At what pressure does the volume per atom of Ca2NbSnO6 (I4/m) come to 12.126 Å³, within 0.040 Å³? To answer this, we carried out PBEsol calculations with VASP. Only the settings 0, 2.5, 5 and 7.5 GPa are accessible in these calculations.

We started at 0 GPa, which gives 12.832 Å³.

Our value is too high. We know that pressure lowers the volume per atom, so the next setting to try is 5 GPa, and it yields 12.242 Å³.

The last step helped but was not large enough. A run further on, at 7.5 GPa, gives 12.054 Å³.

The target of 12.126 Å³ lies between the results for the neighbouring settings 5 GPa and 7.5 GPa, but neither result is within the tolerance. The closest is 7.5 GPa, with 12.054 Å³. A straight line between the two results reaches the target at about 6.5 GPa.